### Minimum direct gap among crystals that contain silicon

Among 10 crystals that contain silicon, one is sought whose minimum direct gap equals 3.599 eV to within 0.200 eV. Candidates are calculated in turn with r2SCAN, using VASP 6.6.1. The table below gives, for each candidate, the mean nearest-neighbour distance obtained in earlier calculations.

| candidate | mean nearest-neighbour distance (Å) |
|---|---|
| Zr2SiSnO8 (Pmmm) | 1.961 |
| Zr3Si3N8 (P-6) | 1.831 |
| Hf2SiSnO8 (Pmmm) | 1.954 |
| Ca3SiTe (P-6m2) | 3.111 |
| SiP2O7 (P6_3/m) | 1.540 |
| ZrSiGe2O6 (Amm2) | 1.808 |
| ZrSiGeO6 (P2) | 1.693 |
| Si3Ge (P2_1/m) | 2.366 |
| SiSn2 (Imm2) | 2.638 |
| PtSi3P2 (P1) | 2.286 |

The selection is guided by a trend found earlier for crystals that contain silicon: those with a larger mean nearest-neighbour distance tend to have a smaller minimum direct gap.

The first candidate is Zr2SiSnO8, for which the minimum direct gap comes out as 2.177 eV.

This is too low, so a crystal with a smaller mean nearest-neighbour distance is taken next: ZrSiGeO6, whose mean nearest-neighbour distance is 1.693 Å. It gives 5.264 eV.

Drawing a straight line through the last two points, one expects the target at a mean nearest-neighbour distance of roughly 1.838 Å. Zr3Si3N8, with 1.831 Å, lies nearest to this and yields 2.556 eV.

A straight line through the last two results places the target at a mean nearest-neighbour distance of about 1.778 Å. Of the remaining candidates, ZrSiGe2O6 comes nearest (1.808 Å), and it gives 3.462 eV.

The search thus ends with this crystal, whose value matches the target of 3.599 eV within the tolerance.